### The minimum direct gap of crystals that contain bismuth: a targeted search

The question is which of 12 crystals that contain bismuth has a minimum direct gap of 2.136 eV, within 0.070 eV. We calculate the minimum direct gap for one candidate at a time, with PBE in VASP 6.6.1. The following table gives, for each candidate, the volume per atom as found in earlier calculations.

| candidate | volume per atom (Å³) |
|---|---|
| LuScBi2O6 (P3m1) | 14.04 |
| ScAlGaBiO6 (R3) | 11.27 |
| Bi3AsO7 (P-1) | 14.76 |
| Bi2O3 (P-3m1) | 15.80 |
| RbTlBi2O4 (C2) | 23.18 |
| Ba2ZnBi2 (Ibam) | 38.83 |
| TaPb2BiO6 (R-3) | 15.53 |
| Tl6BiSbO6 (Cm) | 25.01 |
| Al6BiSb5 (P-4m2) | 30.72 |
| LaBi2BrO4 (P4/mmm) | 19.07 |
| InBiO3 (Pnma) | 14.22 |
| LiHf2BiO6 (P4/mmm) | 13.73 |

For crystals that contain bismuth, earlier results indicate that the minimum direct gap is mostly smaller when the volume per atom is larger. The next candidate is chosen with this in mind.

We start with Bi2O3 and obtain a minimum direct gap of 1.605 eV.

Since we are below the target, we move to a smaller volume per atom. ScAlGaBiO6, at 11.27 Å³, gives 3.172 eV.

Linear estimate from the last two points: a volume per atom of about 14.26 Å³. The closest remaining candidate is InBiO3, at 14.22 Å³, and it yields 2.448 eV.

A straight line through the two latest points gives a volume per atom of about 15.49 Å³. The nearest candidate left is TaPb2BiO6 (15.53 Å³), which gives 2.011 eV.

Too low. The next candidate should have a smaller volume per atom, so we take Bi3AsO7, whose volume per atom is 14.76 Å³. Result: 2.181 eV.

This crystal is therefore the one we were looking for, and the search ends after five runs.